We want to find the pressure at which LaLuAl2O6 (P4/mmm) has a volume per atom of 9.911 Å³, give or take 0.020 Å³. To get there, we run PET-OMAD-S in UPET. We can only run it at 0, 2.5, 5, 7.5 and 10 GPa, so those are the settings to pick from.

First try: 0 GPa, which gives 10.403 Å³. We know that pressure lowers the volume per atom. With the current value too high, the sensible next step is 5 GPa, and that gives 10.139 Å³.

The linear estimate from the last two runs puts the target at about 9.3 GPa. At 10 GPa, the nearest option, we get 9.925 Å³. That's within the tolerance of the target, so we can stop here.